Using optB88-vdW in CP2K, we look for the biaxial strain in the (001) plane that brings the strain normal to the plane of BaTiO3 (cubic perovskite) to -1.02 %, with a tolerance of 0.10 %. The available settings are limited to -1.5, -0.75, +0.75 and +1.5 %.

The first calculation is done at +0.75 %. It comes out at -0.53 %. Our current value is too high, and a crystal that is stretched in a plane usually gets thinner across it. The search therefore moves to +1.5 %, which gives -1.03 %. The result falls within the tolerance, so the search is finished after two runs. By interpolation between the runs, the setting for exactly -1.02 % is close to +1.485 %.